Search over the shear strain between [110] and [001] for a target mean nearest-neighbour distance of MnAl (CsCl type)

To locate the shear strain between [110] and [001] giving a mean nearest-neighbour distance of 2.4626 Å (within 0.0030 Å) for MnAl (CsCl type), a series of LDA calculations was run in GPAW 26.7.0. The grid of settings comprised 0, +1.5, +3 and +4.5 % only.

A first calculation was made at 0 % and gave 2.4989 Å. A value that was too high came from the first run, which used an extreme setting. The remaining settings all lay on one side, so +3 % was taken next, with a result of 2.4636 Å. This agreed with the target of 2.4626 Å within the tolerance, and no more runs were needed after two runs.